Selecting among single layers that contain sulfur by electron affinity

Among 10 single layers that contain sulfur, one with an electron affinity of 5.0 eV, within 0.1 eV, is sought. Calculations use WC in GPAW, one candidate per run. Crystal structures were relaxed beforehand with PBE. The candidates and their band gaps, from earlier calculations:

| candidate | band gap (eV) |
|---|---|
| MnPtSe2S2 | 0.4 |
| MnPtS4 | 0.6 |
| Zr2TiSe2S4 | 0.3 |
| HfSeS | 0.5 |
| MoS2 | 1.6 |
| PtS2 | 1.7 |
| PtSn3S8 | 1.5 |
| ZrSnS4 | 0.2 |
| ZrHf2SeS5 | 0.9 |
| CrSiS3 | 0.9 |

In earlier results for single layers that contain sulfur, the band gap and the electron affinity mostly move in opposite directions. A candidate with a larger band gap is therefore expected to have a smaller electron affinity. ZrSnS4 is calculated first and gives 6.4 eV. The value is too high. MoS2, whose band gap is larger at 1.6 eV, gives 4.3 eV. To raise the value, ZrHf2SeS5 (band gap 0.9 eV, so smaller) is tried: 5.3 eV. PtSn3S8 follows, chosen for its larger band gap of 1.5 eV. Result: 5.0 eV. With this result inside the tolerance, this crystal is the answer. The search ends.